## Reaching a set minimum direct gap in Al3As2P (P3m1) by varying the shear strain between [11-20] and [0001]

Which shear strain between [11-20] and [0001] puts the minimum direct gap of Al3As2P (P3m1) at 2.078 eV, within 0.006 eV? Calculations with LDA in the unnamed plane-wave code settle it. Runs are only available at 0, +1.5, +3 and +4.5 %.

A first run at 0 % gives 2.194 eV.

The value from the first run, at the edge of the available settings, is too high. That leaves one direction only, and +1.5 % gives 2.170 eV.

Not far enough yet. Going further, to +3 %, gives 2.129 eV.

The last two runs, joined by a straight line, put the target near +4.9 %. The closest available, +4.5 %, gives 2.076 eV.

That is close enough, so the search stops after four runs.